# Results of the band gap search over crystals that contain selenium

Here is the search for a band gap of 1.07 eV, within 0.10 eV, among 12 crystals that contain selenium. Each candidate was calculated in turn with rVV10 in Quantum ESPRESSO 7.5. All structures had been relaxed beforehand with PBEsol. Below is the mean atomic mass of each candidate, which was known beforehand.

```
candidate            mean atomic mass (u)
BeSe (wurtzite)                      44.0
Zn4Te3Se (P-4m2)                     90.4
Al2Se3 (R-3c)                        58.2
Na2LiCuSe2 (P-6m2)                   45.7
Bi4SeS (Pc)                         157.8
Mg3Zn6Cd3Se8S4 (Cm)                  65.1
Li2HgSiTeSe3 (Cm)                    75.9
Ca4Te3Se (P-4m2)                     77.8
ZnHgSeS (P3m1)                       94.3
Li2HgSiTeSe3 (Cc)                    75.9
MgSe (wurtzite)                      51.6
Sb2TeSeS (P2_1/m)                    96.4
```

For crystals that contain selenium, previous results suggest that the mean atomic mass and the band gap mostly move in opposite directions. Candidates with a higher mean atomic mass should therefore have a smaller band gap, and I chose on that basis.

First up was Al2Se3, with a result of 1.32 eV. The value was above the target. Going to a higher mean atomic mass meant Mg3Zn6Cd3Se8S4, at 65.1 u, which gave 1.07 eV. That matches the target of 1.07 eV, so the search among the crystals ended here after two runs.